# Selecting from crystals of space group P4_2/mnm by elastic constant C44

This workflow searches 11 crystals of space group P4_2/mnm for one whose elastic constant C44 equals 54 GPa to within 3 GPa, calculating candidates one after another with SevenNet-l3i5 in SevenNet 0.13.0. The following table gives the volume per atom of the candidates, taken from calculations made earlier.

<table>
<tr><th>candidate</th><th>volume per atom (Å³)</th></tr>
<tr><td>ZnBi2O6</td><td>13.5</td></tr>
<tr><td>LuPd4P2</td><td>16.2</td></tr>
<tr><td>CuBi2O6</td><td>13.5</td></tr>
<tr><td>Na3AgO3</td><td>15.3</td></tr>
<tr><td>MgBi2O6</td><td>13.4</td></tr>
<tr><td>Ta2CdO6</td><td>12.8</td></tr>
<tr><td>Ta2ZnO6</td><td>11.9</td></tr>
<tr><td>Al3Co</td><td>15.3</td></tr>
<tr><td>MgSb2O6</td><td>11.6</td></tr>
<tr><td>Zn3Co</td><td>15.5</td></tr>
<tr><td>LuCo4P2</td><td>12.4</td></tr>
</table>

Earlier results for crystals of space group P4_2/mnm indicate that a larger volume per atom mostly goes with a lower elastic constant C44, and the workflow uses this to choose among the candidates.

1. The search starts with Al3Co, and the calculation gives 45 GPa.
2. The result falls short of the target, so the search moves to ZnBi2O6, whose volume per atom of 13.5 Å³ is smaller. It gives 43 GPa.
3. The result for ZnBi2O6 moved away from the target, against the rule of thumb, which shows that volume per atom is not all that matters. The search continues. With the last result too low, Ta2CdO6 is chosen next for its smaller volume per atom of 12.8 Å³. Its calculation gives 53 GPa.

With this value the crystal meets the requirement, and no further candidates need to be calculated.